### Finding a crystal with a given ionisation energy among films that contain antimony

Our task is to find a crystal. It should have an ionisation energy of 5.321 eV, within 0.020 eV. The candidates are 12 films that contain antimony, and we calculate them one by one with PBEsol in GPAW 26.7.0.

For each candidate, the mean nearest-neighbour distance has been calculated before. These values are collected below.

```
candidate         crystal structure                    film  mean nearest-neighbour distance (Å)
AlBSbAs(11-20)                  R3m                   3.8 Å                               2.1564
InSb(11-20)                wurtzite                   6.9 Å                               2.8040
Ga4SbAs3(010)                    Cm                   4.1 Å                               2.4354
BiSbTe2Se(010)                   Cm                   8.5 Å                               2.7596
Ga3SbAs2(11-20)                P3m1                   4.1 Å                               2.4512
AlInSbP(11-20)                  R3m                   4.3 Å                               2.4385
GaBSb2(11-20)                  P3m1                   4.0 Å                               2.2875
In3Sb2P(10-10)                    –  12 Å, P at the surface                               2.6705
AlInSbAs(11-20)                 R3m                   4.3 Å                               2.5290
Al2Ga3Sb4As(010)                 Cm                   8.6 Å                               2.5694
Na3Sb(0001)                P6_3/mmc                   4.7 Å                               3.0416
GaSb(10-10)                wurtzite                   3.7 Å                               2.6173
```

Earlier work on films that contain antimony gives us a hint. If the mean nearest-neighbour distance is larger, the ionisation energy is mostly lower. We follow this hint when choosing.

Our first choice is Na3Sb(0001). For it we obtain 2.777 eV.

This falls short of the target. Next we look for a smaller mean nearest-neighbour distance. We take AlBSbAs(11-20), whose mean nearest-neighbour distance is 2.1564 Å. It yields 5.324 eV.

This is the crystal we were looking for. The search stops here.